We search 10 crystals that contain oxygen for one whose mean nearest-neighbour distance equals 1.9799 Å within 0.0090 Å. Each candidate in turn gets a calculation with SevenNet-l3i5 in SevenNet 0.13.0. We start from the mean atomic mass of each candidate, which the table gives:

```
candidate	structure	mean atomic mass (u)
LaYSc2O6	Cm	41
GaIn2BiO6	R3	60
ScInO3	Cm	42
ScGaO3	R3c	33
MgPbSb4O12	P-31m	51
Nd2NiO4	I4/mmm	59
KScNb2O6	I-42m	37
Ba3TiSn2O9	P-3m1	56
LiPb2BiO6	P4/mmm	73
AlGa2InO6	P-3m1	38
```

To choose among the candidates, the search uses what earlier results show for crystals that contain oxygen, namely that a higher mean atomic mass mostly comes with a larger mean nearest-neighbour distance.

For Nd2NiO4, the first candidate, the calculated mean nearest-neighbour distance is 2.1142 Å. Too high, so we pick a crystal with a lower mean atomic mass, namely ScInO3 at 42 u. It yields 2.0822 Å. This is too high, so the next candidate has a lower mean atomic mass: KScNb2O6, with 37 u. It gives 2.1340 Å. KScNb2O6 does not follow the rule of thumb: its result lies further from the target, so more than the mean atomic mass matters. Since the value is too high, we choose ScGaO3, with a lower mean atomic mass of 33 u. The calculation gives 1.9757 Å. With this result, the search has found the crystal it needs.